Out of 12 crystals of space group P6_3/mmc, which one comes to a volume per atom of 22.77 Å³, within 0.50 Å³? We check the candidates one after another with PBE+rVV10L in VASP. What we already know is the mean atomic mass of each crystal:

```
candidate  mean atomic mass (u)
Y2In                      97.54
MoS2                      53.36
BaAgAs                   106.71
WTe2                     146.35
BaAgBi                   151.39
Ag                       107.87
WS2                       82.65
TaS2                      81.69
RuSe2                     86.34
Ge                        72.63
MoN                       54.98
Cu3Sn                     77.34
```

Among crystals of space group P6_3/mmc, a higher mean atomic mass has mostly gone together with a larger volume per atom in earlier results. That helps decide which candidate to try. MoN goes first, and its volume per atom comes out at 10.04 Å³. That is too low, so the next pick has a higher mean atomic mass: Ag, at 107.87 u. It gives 17.41 Å³. The last two results, joined by a straight line, reach the target at a mean atomic mass of about 146.34 u. Among the remaining crystals, WTe2 is nearest with 146.35 u, giving 25.53 Å³. So the search closes without a find. To reach the target of 22.77 Å³, the guiding rule and the numbers gathered so far call for a mean atomic mass between 107.87 u and 146.35 u. None of the candidates left to try sits there, and the nearest value we saw was 25.53 Å³, for WTe2.